Question: which of 10 crystals of space group Cm has a shear modulus of 12.33 GPa, within 2.00 GPa? The shear modulus is calculated with MACE-MPA-0+D3(BJ) in MACE 0.3.16, one candidate at a time.

Earlier calculations give the mean nearest-neighbour distance of each candidate:

```
candidate,mean nearest-neighbour distance (Å)
Ba2ZrHf3Sn2O12,2.169
Ge2AsP,2.402
Zn3Al2GaTl3O12,1.974
Ga6Se5S,2.425
Zn3AlGa2Tl3O12,1.984
Ba2CuAgO3,2.080
Ga5In3TeSe7,2.521
Mg5CdTe5Se,2.717
AlGa4InN6,1.936
LuGa3O6,1.898
```

In earlier results for crystals of space group Cm, mean nearest-neighbour distances and shear moduli mostly move in opposite directions. A larger mean nearest-neighbour distance thus suggests a lower shear modulus.

The search starts with Zn3Al2GaTl3O12, which gives 46.09 GPa. Since the value is too high, the next candidate has a larger mean nearest-neighbour distance: Ge2AsP, with 2.402 Å. Result: 28.64 GPa. The value exceeds the target, so the choice moves to a larger mean nearest-neighbour distance. Ga5In3TeSe7 (2.521 Å) gives 18.41 GPa. Too high, so next a crystal with a larger mean nearest-neighbour distance: Mg5CdTe5Se, at 2.717 Å. It gives 12.08 GPa. This crystal meets the target 12.33 GPa, and the search ends.